At what biaxial strain in the (010) plane does the in-plane stress of NaAlAsI (Fmmm) equal 0.237 GPa to within 0.050 GPa? This is determined by PBE calculations in VASP. Only the settings -1, -0.5, +0.5 and +1 % can be computed.

Starting at +1 %, the result is 0.508 GPa. Present result: too high. Relevant relation: more stretching needs more tensile stress. Next setting: −0.5 %. Result at −0.5 %: −0.267 GPa. A straight line through the two most recent runs puts the target at roughly +0.48 %. The next run uses +0.5 %, the closest possible setting, and yields 0.258 GPa. The deviation from 0.237 GPa is within the tolerance. The search is complete after three runs.